At which thickness of a film with (100) faces does the density of states near the Fermi level of OsB2 (Pmmn) come to 0.337 states/eV per atom, within 0.006 states/eV per atom? I answered this with calculations using PBEsol in SIESTA 5.4.2. Only 4.3, 5.7, 7.2 and 8.6 Å can be used as settings.

At 4.3 Å, the first calculation yields 0.354 states/eV per atom. First run: an extreme setting, and the value is too high. There is nothing further out in that direction, so the search moves the other way. 7.2 Å gives 0.324 states/eV per atom. Since the results at 4.3 Å and 7.2 Å bracket the target, the next run was at 5.7 Å, between the two. It yields 0.338 states/eV per atom. This falls within the tolerance, which ends the search after three runs.

I summarize every run from this section in the following table, in the order in which it was made.

```
thickness (Å),DOS within 0.2 eV of the Fermi level (states/eV per atom)
4.3,0.354
7.2,0.324
5.7,0.338
```